Question: at which pressure does the mean nearest-neighbour distance of In3Cu3Ag4 (Amm2) reach 2.7644 Å, within 0.0070 Å? Calculations with PET-OMat-S in UPET 0.3.1 answer it. Runs are possible only at the following settings: 0, 5, 10 and 20 GPa.

Starting at 0 GPa, the result is 2.8083 Å.

The result so far is too high. As pressure usually brings the atoms closer together, the search moves to 5 GPa, which yields 2.7600 Å. That is within the tolerance. The search stops here, after two runs.